**Search over pressure for a chosen mean nearest-neighbour distance of Al2AgSn2Sb (P-6m2)**

PBE calculations in GPAW are used to find the pressure at which Al2AgSn2Sb (P-6m2) has a mean nearest-neighbour distance of 2.84 Å, to within 0.01 Å. Calculations can be done at 0, 1.5, 3 and 6 GPa only.

Starting at 0 GPa, the result is 2.92 Å. So far the result is too high. Because pressure usually brings the atoms closer together, the search moves to 3 GPa. The result there is 2.88 Å. On a straight line through the last two runs, the target falls at about 6.0 GPa. The run at 6 GPa, closest to that, gives 2.84 Å. This is within the tolerance, so the search ends.